### Looking through crystals of two elements for a given band gap

Among 13 crystals of two elements, I searched for one with a band gap of 1.165 eV, to within 0.050 eV, calculating candidates one by one with PBE in GPAW. The geometries come from an earlier relaxation with r2SCAN.

The candidates and their mean atomic masses, which are already known:

| candidate | mean atomic mass (u) |
|---|---|
| Si3Ge5 (P-43m) | 56 |
| PtSi (CsCl type) | 112 |
| NbMo3 (R-3m) | 95 |
| Si3Ge (R3m) | 39 |
| BiCl3 (ReO3 type) | 79 |
| ZrCd3 (I4/mmm) | 107 |
| Si11Sn (C2) | 36 |
| SiGe (wurtzite) | 50 |
| IrRe3 (I4/mmm) | 188 |
| Be2C (antifluorite) | 10 |
| LaGe2 (P6/mmm) | 95 |
| TaSi2 (P6_422) | 79 |
| ZrO2 (Pnma) | 41 |

Among crystals of two elements, a higher mean atomic mass has mostly gone with a smaller band gap in earlier results, so I let that guide which candidate to try.

For Si11Sn, the first candidate, I get 0.510 eV. Too low, so I move to a lower mean atomic mass and pick Be2C (10 u). The result is 1.165 eV. That matches the target of 1.165 eV, so the search ends here after two runs.